We search 8 films that contain tin for an electron affinity of 4.65 eV, within 0.04 eV, calculating one candidate at a time with r2SCAN in VASP.

Each candidate has already had its mean nearest-neighbour distance calculated, and these earlier results are summarised below.

\begin{tabular}{lrrr}
\hline
candidate & crystal structure & film & mean nearest-neighbour distance (Å) \\
\hline
ZnSnAs2(110) & I-42d & 6.2 Å & 2.488 \\
SnTe(001) & rock salt & 15.7 Å & 3.043 \\
ZnSnO3(0001) & R-3 & 14.0 Å & 1.997 \\
HfNiSn(110) & half-Heusler & 4.3 Å & 2.464 \\
SnPb4Se3S2(11-20) & R-3m & 6.4 Å & 2.742 \\
Si2SnN4(010) & P2\_1/m & 6.1 Å & 1.716 \\
SnS2(001) & Fd-3m & 7.9 Å & 2.516 \\
PtSnSe(001) & P2\_13 & 12.7 Å & 2.529 \\
\hline
\end{tabular}

Among films that contain tin, a larger mean nearest-neighbour distance has mostly gone together with a smaller electron affinity in earlier results. This trend, which we apply only within films that contain tin, guides our choice.

Beginning with ZnSnAs2(110), we find an electron affinity of 4.85 eV. The value is too high. A larger mean nearest-neighbour distance should help, so we take SnPb4Se3S2(11-20), whose mean nearest-neighbour distance is 2.742 Å, and obtain 3.93 eV. A linear estimate based on the last two results gives a mean nearest-neighbour distance of about 2.543 Å, and PtSnSe(001), with 2.529 Å, is closest among the remaining candidates. Its result is 4.63 eV. The search is thus finished after three runs, since this crystal is the one we set out to find.